**NiRuSi2 (P4/mmm): setting the lattice parameter a by adjusting the pressure**

The question was at which pressure the lattice parameter a of NiRuSi2 (P4/mmm) reaches 2.8867 Å, to within 0.0010 Å. I've tried to answer it with r2SCAN calculations in VASP. The calculations can only be run at 0, 1.5, 3 and 6 GPa.

The first run, at 1.5 GPa, gave 2.9043 Å.

So far the value had come out too high. As pressure usually shortens the lattice parameters, the sensible next step was 3 GPa, and that run gave 2.8985 Å.

Fitting a straight line to the last two runs points to about 6.1 GPa. The run at 6 GPa, as close to that as the settings allow, gave 2.8873 Å.

That falls within the tolerance, so no further runs were needed.

In case it's useful, here is the full set of runs, in the order they were done.

\begin{tabular}{lr}
\hline
pressure (GPa) & a (Å) \\
\hline
1.5 & 2.9043 \\
3 & 2.8985 \\
6 & 2.8873 \\
\hline
\end{tabular}